### A search over biaxial strain in the (001) plane for a target effective hole mass of ScPO4 (I4_1/amd)

We want to find the biaxial strain in the (001) plane at which the effective hole mass of ScPO4 (I4_1/amd) reaches 2.434 mₑ, within 0.005 mₑ. To answer this, we run calculations with PBEsol in VASP 6.6.1. Only the settings -1, -0.5, +0.5 and +1 % are open to us for calculations.

The search starts at −0.5 %, where the result is 2.341 mₑ. We are below the target but cannot yet tell which way to go, so we run at +0.5 % as well. This gives 2.419 mₑ. We are moving the right way but have not yet reached the target, so we continue to +1 % and obtain 2.432 mₑ. Since the value is within the tolerance, the search ends.

Here are all the runs described above, listed from first to last:

| strain (%) | hole mass (mₑ) |
|---|---|
| −0.5 | 2.341 |
| 0.5 | 2.419 |
| 1 | 2.432 |